The aim is to find the thickness of a film with (11-20) faces at which Zn2Hg2SeS3 (P3m1) has a band gap of 1.36 eV to within 0.04 eV, using PBE in GPAW 26.7.0. The settings open to us are limited to 4.1, 6.1, 8.2 and 10.2 Å.

The first run, at 6.1 Å, gives 1.65 eV.
The value is above the target. With only one point the direction is unclear, so a second run at 4.1 Å was made, giving 1.98 eV.
The result moved away from the target, so the next run is at 8.2 Å, in the opposite direction, giving 1.34 eV.
That meets the tolerance, and the search finishes after three runs.